### Selection of a crystal from titanium-doped crystals that contain silicon by its change in volume per atom

Using PET-OMAD-S in UPET, we compute the change in volume per atom of 8 titanium-doped crystals that contain silicon one by one until a candidate reaches -1.083 % within 0.090 %.

The following table collects the distance to the site's neighbours of each candidate as obtained in earlier calculations.

```
candidate,crystal structure,defect,mean distance to neighbours (Å)
ZrNi2Si2,I4/mmm,"Ti-doped, cell of 25 atoms",2.95
TaWSi4,C2/m,"Ti-doped, cell of 36 atoms",2.64
NbV2WSi8,Pmmm,"Ti-doped, cell of 24 atoms",2.61
ZrSiS,P4/nmm,"Ti-doped, −2.4% biaxial strain in the (001) plane, cell of 24 atoms",2.65
YAlRu3Si,P-6m2,"Ti-doped, cell of 36 atoms",3.25
BaAlSiH,P3m1,"Ti-doped, +0.5% biaxial strain in the (0001) plane, cell of 36 atoms",1.81
CoSi2,fluorite,"Ti-doped, cell of 24 atoms",2.34
Ta2Si,I4/mcm,"Ti-doped, cell of 24 atoms",2.99
```

The choice of candidates follows a trend seen in earlier results for titanium-doped crystals that contain silicon. In these, a larger distance to the site's neighbours usually comes with a smaller change in volume per atom. For Ti-doped ZrSiS, the first candidate, the calculation gives -0.907 %. The result lies above the target, which points to Ti-doped ZrNi2Si2 with its larger distance to the site's neighbours of 2.95 Å. It yields -1.061 %. The crystal thus meets the target of -1.083 %, and no further candidate is needed.